### Screening crystals that contain chlorine for a specified maximum zone-centre phonon frequency without LO shift

The question considered is which of 9 crystals that contain chlorine reaches a maximum zone-centre phonon frequency without LO shift of 357.6 cm⁻¹, with a tolerance of 7.0 cm⁻¹. The maximum zone-centre phonon frequency without LO shift is computed candidate by candidate, with r2SCAN+D3(BJ)-ATM in the unnamed code.

Each candidate's mean nearest-neighbour distance has already been calculated. The values are given in the table below.

| candidate | structure | mean nearest-neighbour distance (Å) |
|---|---|---|
| CdCl2 | R-3m | 2.641 |
| CaCl2 | R-3m | 2.744 |
| NaCl | rock salt | 2.784 |
| Au2BrCl | I4_1md | 2.340 |
| SbI3Cl8 | P-1 | 2.427 |
| MgCl2 | R-3m | 2.499 |
| ZnCl2 | R-3m | 2.456 |
| AlCl3 | C2/m | 2.322 |
| SrCl2 | fluorite | 3.015 |

The choice of candidate is guided by earlier results for crystals that contain chlorine: where the mean nearest-neighbour distance is larger, the maximum zone-centre phonon frequency without LO shift is mostly lower.

The search starts with CaCl2, which gives 237.2 cm⁻¹.

Since the result is below target, ZnCl2 is chosen for its smaller mean nearest-neighbour distance of 2.456 Å. It gives 261.6 cm⁻¹.

This result is too low. A crystal with a smaller mean nearest-neighbour distance is therefore next. This is AlCl3, with a mean nearest-neighbour distance of 2.322 Å. It gives 449.1 cm⁻¹.

On a straight line through the last two points, the target corresponds to a mean nearest-neighbour distance of approximately 2.387 Å. The nearest remaining crystal, SbI3Cl8 (2.427 Å), gives 356.3 cm⁻¹.

The search therefore ends with this crystal, having required four runs in total.